Calculations with r2SCAN in the unnamed code were performed for one candidate at a time, to identify which of 9 vanadium-doped crystals has a maximum gap near the Fermi level of 2.5 eV within 0.1 eV.

The distance to the site's neighbours of each candidate, taken from earlier calculations, is listed below.

```
candidate,crystal structure,defect,mean distance to neighbours (Å)
Ca2SnO4,Pbam,"V-doped, cell of 28 atoms",2.000
Ba2ZrO4,I4/mmm,"V-doped, cell of 35 atoms",1.975
Cd2TeSe,P-4m2,"V-doped, cell of 32 atoms",2.649
HfSiO4,I4_1/amd,"V-doped, cell of 48 atoms",1.756
GaN,zinc blende,"V-doped, cell of 32 atoms",1.974
CdGeP2,I-42d,"V-doped, cell of 32 atoms",2.306
TiZnO3,R-3,"V-doped, cell of 40 atoms",1.951
GaCuSe2,I-42d,"V-doped, cell of 40 atoms",2.515
InGaZnO4,R3m,"V-doped, cell of 28 atoms",2.072
```

Among vanadium-doped crystals, a larger distance to the site's neighbours has mostly gone with a smaller maximum gap near the Fermi level in earlier results, and the selection was made accordingly.

The first candidate is V-doped GaN, with a maximum gap near the Fermi level of 1.8 eV.

The value lies below the target. V-doped HfSiO4, whose distance to the site's neighbours is smaller at 1.756 Å, was calculated next and gives 2.9 eV.

Since the value exceeds the target, V-doped TiZnO3 was taken next because of its larger distance to the site's neighbours of 1.951 Å. The result is 2.3 eV.

The search ended without a match. From the results obtained and the selection rule, the target crystal is expected to have a distance to the site's neighbours between 1.756 Å and 1.951 Å, but none of the untried candidates falls in this interval. The closest value was obtained for V-doped TiZnO3, at 2.3 eV.